Reaching a target minimum direct gap in ZrSiC2 (R3m) by adjusting the biaxial strain in the (0001) plane

The question is at which biaxial strain in the (0001) plane the minimum direct gap of ZrSiC2 (R3m) reaches 1.06 eV, within 0.01 eV. Calculations with LDA (VWN) in FLEUR are used to answer it. The geometries used here come from an earlier relaxation with PBEsol. Calculations are available only at 0, +1.2, +2.4 and +3.6 %.

The initial run is made at 0 % and gives 0.96 eV. The first run used an extreme setting, and its value was too low. Only settings on one side therefore remain. The next run uses +2.4 %. It gives 1.06 eV. The target of 1.06 eV is thus met within the tolerance. The search ends after two runs.